**Setting the in-plane stress of SiSn (Cm) by biaxial strain in the (010) plane**

At which biaxial strain in the (010) plane does the in-plane stress of SiSn (Cm) come to -2.0 GPa, within 0.2 GPa? Calculations with PET-OMAD-S in UPET answer this. Only the settings -2, -1, +1 and +2 % can be run.

The search starts at +1 %, which gives 1.0 GPa. The current value is too high. Since more stretching needs more tensile stress, the next run uses -1 %. It gives -1.1 GPa.

A straight line through the last two runs reaches the target at about -1.9 %. The nearest available setting is -2 %, which gives -2.1 GPa. The target of -2.0 GPa is met within tolerance, and the search stops here.